For KNaTa2O6 (Amm2), we search for the biaxial strain in the (001) plane at which the density equals 6.520 g/cm³ within 0.020 g/cm³. All runs use PBEsol in VASP. The set of possible settings consists of 0, +1.5, +3 and +4.5 % and nothing in between.

The first run, at 0 %, gives 6.903 g/cm³. We know that stretching a crystal usually lowers its density. With the current value too high, this points to +3 %, which yields 6.644 g/cm³.

The linear estimate from the last two runs points to about +4.4 %. We run at +4.5 %, the closest available setting, and obtain 6.519 g/cm³. With this run the target 6.520 g/cm³ is met within the tolerance. The search is complete after three runs.

The table lists every run described above, in the order in which we make them.

| strain (%) | density (g/cm³) |
|---|---|
| 0 | 6.903 |
| 3 | 6.644 |
| 4.5 | 6.519 |